I search for the biaxial strain in the (001) plane that gives GaInSbAs (Pmm2) a density of 5.50 g/cm³, within 0.01 g/cm³. The runs use PBEsol in VASP. I can run the calculations at -1.5, -0.75, 0, +0.75 and +1.5 % and at no other settings.

I start at 0 % and get 5.57 g/cm³. So far the value comes out too high. I choose +1.5 % next because stretching a crystal usually lowers its density, and it gives 5.49 g/cm³. This lies within the tolerance, so I stop the search.